We want to find, among 15 films with (110) faces that contain tungsten, a crystal with a surface energy of 2.67 J/m², allowing 0.02 J/m² either way. The surface energy is calculated one candidate after another with EAM in LAMMPS 22 Jul 2025. The mean nearest-neighbour distance of every candidate is already known from earlier calculations, and the values are collected in the following table.

```
candidate,crystal structure,film,mean nearest-neighbour distance (Å)
TiW6(110),C2/m,8.6 Å,2.69
AuW(110),CsCl type,13.6 Å,2.79
TaW(110),CsCl type,9.2 Å,2.76
Ta5W4Mo(110),P4/mmm,9.1 Å,2.76
TaW3(110),Fm-3m,9.0 Å,2.74
Ta2W2Mo(110),I4mm,9.1 Å,2.73
TaWMo2(110),Heusler,4.5 Å,2.69
TaW2Mo2(110),I4/mmm,4.5 Å,2.70
W2Mo5(110),C2/m,13.0 Å,2.70
W5Mo2(110),C2/m,12.9 Å,2.70
TaWMo(110),Fmm2,6.6 Å,2.69
WMo2(110),I4/mmm,11.1 Å,2.71
CuPt2W(110),P4/mmm,5.9 Å,2.69
Ta3WMo2(110),P4/mmm,4.5 Å,2.72
W2Mo3(110),C2/m,12.6 Å,2.69
```

For films with (110) faces that contain tungsten, earlier results indicate that mean nearest-neighbour distance and surface energy mostly run against each other. A larger mean nearest-neighbour distance tends to mean a smaller value of surface energy, and we let this steer the search. For Ta2W2Mo(110), our first candidate, the result is 2.22 J/m². That falls short, so we pick a candidate with a smaller mean nearest-neighbour distance, namely TiW6(110) (2.69 Å), which yields 2.66 J/m². We have therefore found the crystal we were looking for, after two runs in total.